A target formation energy among crystals that contain zinc

Which of 12 crystals that contain zinc has a formation energy of -0.52 eV/atom, within 0.08 eV/atom? We calculate the formation energy for one candidate at a time with PBEsol in VASP. The table below shows the mean nearest-neighbour distance of each candidate, as found in earlier calculations.

| candidate | mean nearest-neighbour distance (Å) |
|---|---|
| ZnS (wurtzite) | 2.320 |
| ZnAl (CsCl type) | 2.726 |
| ZnPbS2 (P-6m2) | 2.661 |
| ZnCdSiO4 (I2_12_12_1) | 1.770 |
| ZnPb2N2 (I4/mmm) | 2.015 |
| MgZn8CdSe10 (P3m1) | 2.456 |
| Zn2CdO3 (Cmc2_1) | 2.008 |
| Sm2VZnO6 (P4/mmm) | 2.020 |
| Mg2Zn3Te5 (Imm2) | 2.662 |
| Zn2TeSe (R3m) | 2.490 |
| CsZnBi (P4/nmm) | 3.151 |
| ZnCd2Te2Se (I-4m2) | 2.647 |

For crystals that contain zinc, earlier results show that a larger mean nearest-neighbour distance mostly goes with a higher formation energy. This guides the choice. Starting with Zn2CdO3, we obtain -1.33 eV/atom. This lies below the target. We move to a larger mean nearest-neighbour distance and pick ZnS (2.320 Å). It gives -0.81 eV/atom. The last two results, joined by a straight line, point to a mean nearest-neighbour distance of about 2.494 Å. Nearest among the remaining crystals is Zn2TeSe, with 2.490 Å. Its result is -0.51 eV/atom. This crystal fits. No further candidate is needed.